For a set of 10 crystals that contain tungsten, a candidate with a Young's modulus of 208.73 GPa, within 8.00 GPa, was sought. The calculations were performed with UPET 0.3.1 and PET-MAD-S 1.6, one candidate at a time.

For each candidate, the volume per atom obtained in earlier calculations is summarized in the table below.

```
candidate,structure,volume per atom (Å³)
AlWBi,I4mm,18.67
SrW2O6,C2/m,13.98
TaWGe4,P4/mmm,15.50
W2S3O3,Fmmm,18.81
Ti3Al2WC2,P3m1,13.61
V3W2MoSi3,I4mm,13.86
Nb2WMo3,P3m1,16.49
HfWO4,P4/mmm,10.30
Al5RuW2,P4/mmm,14.79
NbW4MoC6,P-6m2,10.69
```

Earlier results for crystals that contain tungsten show that those with a larger volume per atom mostly have a lower Young's modulus. This trend was used to guide the choice of candidates.

The search was started with Ti3Al2WC2, giving 276.99 GPa. This result is too high, so a crystal with a larger volume per atom was chosen next: TaWGe4, whose volume per atom is 15.50 Å³. It gave 312.73 GPa. Contrary to expectation, the value obtained for TaWGe4 lies further from the target, showing that the volume per atom alone does not govern the outcome. The search was continued. Since the value exceeded the target, W2S3O3, with a larger volume per atom of 18.81 Å³, was calculated next, yielding 160.10 GPa. According to a linear estimate, the target corresponded to a volume per atom of about 17.76 Å³. The next candidate was AlWBi (18.67 Å³), which gave 198.08 GPa. The result lay below the target. Accordingly, a candidate with a smaller volume per atom was selected, namely Nb2WMo3 (16.49 Å³), which gave 203.47 GPa. This crystal is therefore the one that was sought, and the search was ended.